At which share of S replaced by Se does the band gap of S (P3_121) reach 1.2 eV, within 0.1 eV? r2SCAN+D3(BJ) calculations in VASP are used to find out. Structure relaxation had been done beforehand with PBE+D3(BJ). Only 0, 33.3, 66.7 and 100 % can be used as settings for the runs.

Starting from 100 % gives 0.7 eV. At the end of the range, the first run fell short of the target. That leaves the settings on one side only. With 33.3 %, the result is 1.6 eV. A linear estimate from the last two points gives about 63 %. The closest setting available, 66.7 %, gives 1.2 eV. That matches the target of 1.2 eV within the tolerance, and the search stops here.